Single layers screened for a target electron affinity

The aim is to identify, among 9 single layers, one with an electron affinity of 5.313 eV (within 0.070 eV), calculating candidates one after another with SCAN in GPAW. The geometries used here come from an earlier relaxation with PBE+D3(BJ). Listed below is the band gap for each candidate, as known from earlier calculations.

| candidate | band gap (eV) |
|---|---|
| ZrS2 | 1.456 |
| WS2 | 1.969 |
| GaSe | 2.452 |
| Cu2WS4 | 1.770 |
| ZrHfS4 | 1.428 |
| WSe2 | 1.719 |
| PtSe2 | 1.612 |
| MoS2 | 1.863 |
| InTe | 1.823 |

The choice of candidates was guided by earlier results for single layers, in which those with a larger band gap mostly show a smaller electron affinity.

The first candidate is GaSe, with a calculated electron affinity of 3.651 eV. Since the value is below the target, the next choice is PtSe2, whose band gap is smaller at 1.612 eV. The result is 4.290 eV. Below target. Next is ZrHfS4, chosen for its smaller band gap (1.428 eV), with the result 5.285 eV. This matches 5.313 eV within the tolerance, and the search ends with this crystal.